It is to be determined at which share of S replaced by P the lattice parameter a of LaS (rock salt) is 5.99 Å, with a tolerance of 0.01 Å. PET-OMAD-S calculations in UPET are used for this. Only the settings 0, 25, 50, 75 and 100 % are available for the runs.

A first run was made at 50 %, giving 5.91 Å. A second run at 75 % was needed, because the value was too low and one run alone gives no direction. It yielded 5.95 Å.

A straight line through the last two runs reaches the target at about 100 %. The nearest available setting, 100 %, was run next and gave 5.99 Å. The value is accepted, since it falls within the tolerance of the target. The search ends after three runs.

A summary of all runs is given below, arranged in the order of their execution.

| share replaced (%) | a (Å) |
|---|---|
| 50 | 5.91 |
| 75 | 5.95 |
| 100 | 5.99 |